Here we search for one setting. What pressure brings the volume per atom of B2PN (Cmm2) to 11.61 Å³? We accept any result within 0.06 Å³. The runs use Quantum ESPRESSO with PBE+D3(BJ). Keep in mind that we cannot pick any setting we like. Runs exist for 0, 1, 2, 3 and 4 GPa and nothing else.

We start at 0 GPa. The result is 12.59 Å³. We are too high at the moment. Recall that pressure lowers the volume per atom. This points us to 2 GPa, which gives 11.84 Å³. Fit a straight line to the last two points. The target falls at roughly 2.6 GPa. So we run at 3 GPa, the nearest setting. We get 11.59 Å³. That meets the tolerance. No further runs are needed.